Which of 15 crystals of space group Cm has a transverse speed of sound of 3.049 km/s, within 0.100 km/s? The transverse speed of sound is calculated with PET-OMat-S in UPET, one candidate at a time.

The mean atomic mass is already known for each candidate and is listed in the following table.

\begin{tabular}{lr}
\hline
candidate & mean atomic mass (u) \\
\hline
WMo2C3 & 69 \\
Nb3Co6AgW3 & 99 \\
Mg3Zn2Se2S3 & 46 \\
Ba4Zn2Bi2AsP & 120 \\
Si6GeSnC4 & 34 \\
Al3GaIn2N6 & 39 \\
K4Na2Al2AsP3 & 35 \\
Ni3CuSn2Bi & 98 \\
Al2GaCd3As3Se3 & 77 \\
HfTiSi3Ge & 64 \\
Zn2CdHgTe4 & 119 \\
GaIn2SbAs2 & 95 \\
Si4Ge3SnPbC3 & 58 \\
Si3GeSnC & 48 \\
Al3Ga2In3P3N5 & 45 \\
\hline
\end{tabular}

Earlier results for crystals of space group Cm show that those with a higher mean atomic mass mostly have a lower transverse speed of sound, and this guides the choice among the candidates.

1. For Ni3CuSn2Bi, the first crystal examined, the result is 1.808 km/s.
2. Since the value is too low, the next candidate should have a lower mean atomic mass. Si4Ge3SnPbC3, with 58 u, gives 2.498 km/s.
3. The result falls short of the target, and the search turns to a lower mean atomic mass. The choice is Al3GaIn2N6, at 39 u, which yields 4.188 km/s.
4. The target should lie near a mean atomic mass of 52 u, by a straight line through the last two results. Si3GeSnC has 48 u, the nearest value left. The calculation gives 3.033 km/s.

This crystal fulfils the requirement, and no further candidates need to be examined.